## Biaxial strain in the (001) plane as a means of setting the volume per atom of Ni3PtSi2Ge2 (Pm)

We determine the biaxial strain in the (001) plane at which the volume per atom of Ni3PtSi2Ge2 (Pm) reaches 13.908 Å³ to within 0.010 Å³, using SevenNet-0 calculations in SevenNet 0.13.0. The settings considered here are limited to 0, +1.5, +3 and +4.5 %.

The first calculation, at 0 %, gives 13.712 Å³. The result to date is too low. It is established that stretching a crystal usually gives it more volume, so the search continues with +3 %, for which a value of 13.904 Å³ is obtained. The target is reproduced within the tolerance, and the search terminates at this point.